We now use GPAW 26.7.0 and PBE+D3(BJ) to find out at what biaxial strain in the (0001) plane the density of HfSe2 (CdI2 type) comes to 7.70 g/cm³, allowing a tolerance of 0.02 g/cm³. Each calculation has to use one of the settings listed here: 0, +1, +2 and +3 %.

At +2 %, the first run comes out at 7.46 g/cm³. So far the value is too low. Since stretching a crystal usually lowers its density, the next setting to try is +1 %, which gives 7.58 g/cm³. If we draw a straight line through the last two results, it meets the target at roughly 0.0 %. We therefore run at 0 %, the closest available setting, and get 7.70 g/cm³. The result is close enough to the target value of 7.70 g/cm³, so no further runs are needed.